To find a crystal among 11 crystals that contain molybdenum with an elastic constant C11 of 345.8 GPa (within 8.0 GPa), candidates were calculated one after another at the PBEsol level using the unnamed plane-wave code. From earlier calculations, the formation energy is available for all candidates. These values are listed below.

```
candidate          formation energy (eV/atom)
HfMoSi4 (P4/mmm)                      -0.5225
TiMoGe (P3m1)                         -0.0506
TiNbMo2 (Heusler)                     -0.0986
Ti2GaMo (P4/mmm)                      -0.4189
TiTa2Mo3 (P4/mmm)                     -0.1338
TiVMo2N4 (P3m1)                       -1.0259
TaAlMoC (P6_3mc)                      -0.3954
Zr2TiMoN4 (P3m1)                      -1.2392
Ta5CoMo4 (P4/mmm)                     -0.1721
HfVMoC2 (R3m)                         -0.5055
TaRhWMo (F-43m)                       -0.0379
```

The choice among the candidates is guided by earlier results for crystals that contain molybdenum, in which a higher formation energy mostly came with a lower elastic constant C11.

For the first candidate, Zr2TiMoN4, the calculation gives 430.0 GPa.

With the result above the target, we turned to TiVMo2N4, whose formation energy of -1.0259 eV/atom is higher, and found 611.0 GPa.

For TiVMo2N4, the result moved away from the target rather than toward it, indicating that more than the formation energy is at play. Being too high, this led us to a candidate with a higher formation energy, namely TiNbMo2 (-0.0986 eV/atom), for which the calculation gives 307.6 GPa.

On a linear estimate from the two most recent results, the target corresponds to a formation energy near -0.2154 eV/atom. The closest remaining candidate is Ta5CoMo4, at -0.1721 eV/atom. Its result is 405.1 GPa.

A linear estimate from the last two results places the target near a formation energy of -0.1274 eV/atom. The closest remaining candidate is TiTa2Mo3, with -0.1338 eV/atom. It gives 340.2 GPa.

TiTa2Mo3 reaches 340.2 GPa and thus meets the target, after a total of five runs.